## Screening crystals that contain gallium by band gap

Which of 15 crystals that contain gallium has a band gap of 0.31 eV, within 0.06 eV? The band gap is calculated one candidate at a time with PBE in Elk. Relaxation of the structures was done earlier with PBEsol, not with the method used here. For each candidate, the mean atomic mass is known in advance. The values are:

| candidate | structure | mean atomic mass (u) |
|---|---|---|
| Ga2InAs3 | P3m1 | 79.84 |
| K2GaAuCl6 | Fm-3m | 55.76 |
| GaAs | NiAs type | 72.32 |
| Al3GaP4 | P-43m | 34.32 |
| GaAlN2 | P-4m2 | 31.18 |
| GaAlP2 | R3m | 39.66 |
| CaLiGaP2 | I-4m2 | 35.74 |
| LiGaS2 | P-3m1 | 35.20 |
| Ga3SbAsP | Imm2 | 72.80 |
| GaInAsP | Pmm2 | 72.61 |
| Ga3As2P | I-4m2 | 65.00 |
| Ga3Sb2As | I-4m2 | 87.94 |
| Al2GaSb3 | P3m1 | 81.49 |
| Ga3AsP2 | P3m1 | 57.67 |
| Ga3As2N | I-4m2 | 62.17 |

For crystals that contain gallium, a higher mean atomic mass mostly goes with a smaller band gap. The choice of candidate follows this. The first candidate is Ga3As2P. Its band gap comes out at 0.90 eV. The value is above the target, so we pick a higher mean atomic mass. Ga2InAs3 has 79.84 u and gives 0.00 eV. From a straight line through the last two points, the target lies near a mean atomic mass of 74.73 u. We take Ga3SbAsP, at 72.80 u, and get 0.32 eV. This is the crystal sought. The search ends after three runs.